### Finding the share of O replaced by S at which Al4CO4 (Cmc2_1) reaches a target gap between filled and empty levels

We wanted to find the share of O replaced by S at which the gap between filled and empty levels of Al4CO4 (Cmc2_1) came to 4.8 eV, within 0.2 eV, and answered this with HSE12 calculations in VASP 6.6.1. We took the crystal structures as previously relaxed with HSE06. Only 0, 3.12, 6.25 and 12.5 % were open to calculation, so the answer had to be chosen from among these values.

The search started with a run at 3.12 %, which gave 4.4 eV. The value was too low. Since one run could not tell us the direction, we tried 0 % next and obtained 5.6 eV. The runs for 0 % and 3.12 %, neighbours among the available settings, lay on either side of 4.8 eV. Both were outside the tolerance, so no setting was found. The nearer result was 4.4 eV for 3.12 %. Along a straight line between the two results, the target would have been reached at about 2.1 %.